I search 10 point defects in crystals that contain silicon for a maximum gap near the Fermi level of 0.6 eV, within 0.1 eV. Each candidate gets its own r2SCAN calculation in VASP. Earlier calculations give the distance to the site's neighbours for each candidate, listed below.

```
candidate  crystal structure                      defect  mean distance to neighbours (Å)
Mg2SiSnO6                 R3  Al-doped, cell of 40 atoms                             1.92
ScInSi2O7                 C2  Cd-doped, cell of 44 atoms                             2.32
TiSi2GeO8                 Pm  Al-doped, cell of 48 atoms                             1.88
Si3Sn3N8                 P-6   O-doped, cell of 28 atoms                             1.81
In2SiGeO7                 Cm   N-doped, cell of 33 atoms                             1.82
Si3Ge2                  R-3m   P-doped, cell of 30 atoms                             2.37
Si7SnC8                   Cm   N-doped, cell of 32 atoms                             1.95
SiGe4                   C2/m                    16.7% Ga                             2.42
ZrSiC2                   R3m  In-doped, cell of 28 atoms                             2.31
Si9Ge                    I-4   P-doped, cell of 30 atoms                             2.34
```

I let earlier results for point defects in crystals that contain silicon guide the choice. In those, the maximum gap near the Fermi level is mostly smaller where the distance to the site's neighbours is larger. I start with Al-doped Mg2SiSnO6, which gives 4.3 eV. Since the result lies above the target, I pick SiGe4 with 16.7% Ga, whose distance to the site's neighbours is larger at 2.42 Å. It gives 0.5 eV. This meets the target 0.6 eV within the tolerance, and the search ends with this crystal.